At which pressure does the lattice parameter a of HfTe2 (CdI2 type) come to 3.7736 Å, within 0.0100 Å? Calculations with PBE+D3(BJ) in VASP 6.6.1 answer this. Keep in mind that calculations are possible at 0, 2, 4, 6 and 8 GPa only.

We start at 2 GPa and obtain 3.8229 Å. So far the result is too high, and it is known that pressure usually shortens the lattice parameters. The search therefore continues with 4 GPa and obtains 3.7719 Å. This result lies within the tolerance, and the search ends here.